We look for the thickness of a hydrogen-capped film with (10-11) faces that gives Si (P6_3/mmc) a minimum direct gap of 1.86 eV, to within 0.05 eV, using HSE06 in VASP. The only settings we can calculate are 4.4, 7.3, 10.3 and 13.2 Å.

We begin with 4.4 Å, which yields 2.76 eV. The value from the first run, at an end of the range, is too high. The search therefore continues on the remaining side with 7.3 Å, and the result is 2.11 eV. Still short of the target after a step in the right direction. A run further on, at 10.3 Å, gives 1.84 eV. That lies close enough to 1.86 eV, and the search ends after three runs.